The question for BaZrO3 (cubic perovskite) is at which pressure its mean nearest-neighbour distance reaches 2.26 Å, within 0.01 Å. We answer it with SevenNet-0 calculations in SevenNet 0.13.0. The available settings are 0, 3, 6 and 9 GPa, and any answer must come from this list.

Our first calculation was done at 3 GPa. It gives 2.29 Å. Our current value was too high. Physics helps here: pressure usually brings the atoms closer together. That fixes the side of the next setting, 9 GPa, and the run there gave 2.26 Å. That meets the target of 2.26 Å within the tolerance, which ends the search after two runs.